Using VASP 6.6.1 and PBEsol, we look for the share of Pt replaced by Al at which the calculated distance to the site's neighbours of BaPt (NiAs type) equals 2.428 Å, allowing a deviation of 0.010 Å. The calculations in this exercise can only be run at the following settings: 0, 6.25, 12.5 and 25 %.

The first calculation, at 6.25 %, yields 2.517 Å. Because the result is too high and a single run says nothing about the direction, we add a run at 0 %. The result is 2.695 Å.

Because the result moved away from the target, we switch to the opposite side and run at 12.5 %, which gives 2.459 Å. The result improved but did not reach the target, so we continue to 25 %, where the calculation gives 2.426 Å. This meets the target of 2.428 Å within the tolerance, and the search is complete.